## Finding the strain along [001] under uniaxial stress that gives MgGeO3 (Pnma) the uniaxial stress we want

For MgGeO3 (Pnma), we look for the strain along [001] under uniaxial stress that brings the uniaxial stress to −9.0 GPa, within 0.9 GPa. Each run uses MACE-MPA-0 in MACE 0.3.16. The settings we can actually compute are -3, -1.5, +1.5 and +3 %, and that is the full list.

We begin with +3 %, which gives 8.0 GPa. Right now we are too high. Here the physics helps: more stretching needs more tensile stress. That points us to +1.5 %, which gives 4.2 GPa. Fitting a straight line to the last two results, we land at roughly −3.7 %. The closest setting is −3 %, and there we get −9.0 GPa. We hit the target at −3 %, with −9.0 GPa, after three runs.